On the band gap of crystals that contain aluminium and the choice of a crystal with a set value

To find which of 14 crystals that contain aluminium reaches a band gap of 0.894 eV to within 0.080 eV, candidates were calculated in turn using r2SCAN as implemented in VASP 6.6.1. The atomic positions and cell shapes had been optimized beforehand with PBE.

The table below gives the known mean atomic mass of every candidate.

```
candidate              mean atomic mass (u)
ScAl2GaN4 (Pm)                           28
AlGa3Bi2As2 (Cm)                        100
AlGa2AsP2 (Imm2)                         51
AlGa2Bi3 (P6_3mc)                       132
Zr3Al3C5 (P6_3/mmc)                      38
Al2CuAg2 (Immm)                          67
Al2In2Sb2AsP (Pm)                        79
AlGaBiSb (I2_12_12_1)                   107
Al2Ga2InAs2P3 (Cm)                       55
AlCoCuPt (P4mm)                          86
Sc3AlIn2N6 (P3m1)                        40
AlIn3P4 (R3m)                            62
AlAuO2 (P6_3/mmc)                        64
GaAlSb2 (P3m1)                           85
```

The choice was guided by earlier results for crystals that contain aluminium, in which a higher mean atomic mass usually accompanied a smaller band gap.

1. The search begins with Al2Ga2InAs2P3, which gives 1.740 eV.
2. Since the value exceeds the target, the next candidate is Al2In2Sb2AsP, whose mean atomic mass is higher at 79 u. Its result is 0.315 eV.
3. The straight line connecting the two most recent results reaches the target at a mean atomic mass of about 69 u, so Al2CuAg2, with 67 u, is calculated next. It gives 0.000 eV.
4. For Al2CuAg2, the value went in the opposite direction to that expected, so the mean atomic mass alone does not determine the outcome. As the value is below the target, AlIn3P4 is chosen next for its lower mean atomic mass of 62 u, and it gives 1.355 eV.
5. The result lies above the target, and the search moves to a higher mean atomic mass. For AlAuO2 (64 u) the calculation yields 0.927 eV.

Its result meets the target of 0.894 eV within the tolerance, which identifies it as the crystal sought.